The question is at which strain along [0001] under uniaxial stress the volume per atom of YScInN3 (P3m1) comes to 12.45 Å³, within 0.01 Å³. It was answered by calculations with PBEsol using VASP. The settings available for the runs are limited to -3, -2, -1 and 0 %.

Initially, a value of 12.66 Å³ was obtained at 0 %. The result up to this point was too high. This, together with the fact that stretching a crystal usually gives it more volume, led to -2 % being calculated next, and 12.52 Å³ was obtained. A linear estimate from the last two runs places the target near -3.0 %. The run was made at -3 %, the closest setting available, and gave 12.45 Å³. The target of 12.45 Å³ was thus met within the tolerance, and no further runs were made.